This search asks which biaxial strain in the (11-20) plane gives Al2AsP (R3m) a mean nearest-neighbour distance of 2.3444 Å, with a tolerance of 0.0030 Å. The answer comes from a series of calculations with r2SCAN in GPAW. Only -3.6, -2.4, -1.2 and 0 % are available as settings for the runs, and any answer must be chosen from among them.

We begin with a first run at 0 %, which gives 2.3963 Å.

Since the result so far is too high and since stretching a crystal usually moves its atoms apart, the sensible next step is -2.4 %. Running it gives 2.3595 Å.

The last two runs define a straight line that crosses the target at around -3.4 %. At -3.6 %, the closest setting to that, the result is 2.3431 Å.

The result lies within the tolerance, which means the search is finished. Reaching 2.3444 Å took three runs.